Which of 11 crystals that contain vanadium has a density of 10.165 g/cm³ within 0.200 g/cm³? Density is calculated one candidate at a time with PBE in VASP 6.6.1. Known mean atomic mass of each candidate:

| candidate | structure | mean atomic mass (u) |
|---|---|---|
| TaVP2 | Imm2 | 73.5 |
| V2C | CdI2 type | 38.0 |
| VO | R-3m | 33.5 |
| Ta2NbVC4 | P4/mmm | 69.2 |
| YV6Sn6 | P6/mmm | 85.1 |
| V8CN | P4/mmm | 43.4 |
| TiV | WC type | 49.4 |
| HfVCN | R3m | 63.9 |
| Ta3VO10 | Pmm2 | 53.8 |
| V2H | C222 | 34.3 |
| Hf4VC5 | R-3m | 82.5 |

Previous results for crystals that contain vanadium mostly pair a higher mean atomic mass with a higher density, and candidates are chosen accordingly.

First candidate: VO, 5.759 g/cm³.

Since the target is undershot, the next candidate is Ta2NbVC4, whose mean atomic mass is higher at 69.2 u, and it returns 10.647 g/cm³.

Linear estimate: mean atomic mass of about 65.7 u. Closest remaining candidate HfVCN (63.9 u) gives 10.086 g/cm³.

Match found after three runs: this crystal meets 10.165 g/cm³ within tolerance.